This search looked for a crystal among 14 crystals of space group P4/mmm whose transverse speed of sound came to 2.26 km/s within 0.10 km/s, calculating each candidate in turn with LDA in CP2K.

For all candidates, the mean atomic mass had been known in advance:

```
candidate,mean atomic mass (u)
Ca3MgO4,26.07
NiCu2Hg,96.59
Pb2SeS,131.36
SnPb3Te3Se,150.26
Ge2SeS,64.07
CdHgTeSe,129.89
GaInSe2,85.62
CdSnTeSe,109.42
GeSnSe2,87.32
ScInN2,46.95
LaSc2S4I,60.50
GaInS2,62.17
Ge2Sn2TeSe3,93.40
Ca2TeSe,71.68
```

Earlier results for crystals of space group P4/mmm had shown that those with a higher mean atomic mass mostly had a lower transverse speed of sound. This guided the choice of candidates.

The search started with CdSnTeSe, for which the result was 2.00 km/s. This was too low, so a crystal with a lower mean atomic mass came next: NiCu2Hg, with 96.59 u. It gave 2.21 km/s. This crystal met the tolerance, and the search stopped after two runs.